To find the strain along [001] under uniaxial stress at which the band gap of Zn5TeSe2S2 (I-4m2) comes to 2.702 eV (within 0.010 eV), I ran PBEsol0 calculations in VASP. For the structures themselves, a prior relaxation with PBEsol was used. Keep in mind that calculations could only be done for 0, +1, +2 and +3 %.

First try: 0 %, which gives 2.753 eV. With the first run at the end of the range already too high, the search could only move one way. Running +1 % gave 2.697 eV. Close enough: the result is within tolerance, and two runs were needed in total.